I look for a density of 7.05 g/cm³, within 0.40 g/cm³, among 12 crystals of two elements. Each candidate is calculated separately with PW91 in GPAW. The table gives the known mean atomic mass of every candidate.

| candidate | mean atomic mass (u) |
|---|---|
| InAs (wurtzite) | 94.9 |
| GaSb (I-4m2) | 95.7 |
| NbIr (P4/mmm) | 142.6 |
| TiO2 (P4_2/mnm) | 26.6 |
| SnSe2 (CdI2 type) | 92.2 |
| AlN (wurtzite) | 20.5 |
| ZnS (wurtzite) | 48.7 |
| GaN (wurtzite) | 41.9 |
| NbW (rock salt) | 138.4 |
| GaAs (wurtzite) | 72.3 |
| SiC (wurtzite) | 20.0 |
| FeO (rock salt) | 35.9 |

Previous results for crystals of two elements link mean atomic mass and density. Those with a higher mean atomic mass mostly have a higher density, and I choose on that basis.

AlN comes first. It gives 3.19 g/cm³. That is below the target. Next is GaAs, with a higher mean atomic mass of 72.3 u. Result: 5.02 g/cm³. A straight line through the last two results puts the target at a mean atomic mass of about 129.8 u. Of those left, NbW comes nearest, at 138.4 u. It gives 11.99 g/cm³. Linear estimate: the target lies near a mean atomic mass of 91.6 u. The closest remaining candidate is SnSe2 (92.2 u), which gives 5.39 g/cm³. The last two results, joined by a straight line, point to a mean atomic mass of about 103.8 u. I pick GaSb, at 95.7 u, and get 6.59 g/cm³. I found no match. From the results so far and the rule behind the search, the crystal I want should have a mean atomic mass between 95.7 u and 138.4 u, but none of the untried candidates falls in that range. The closest was GaSb, at 6.59 g/cm³.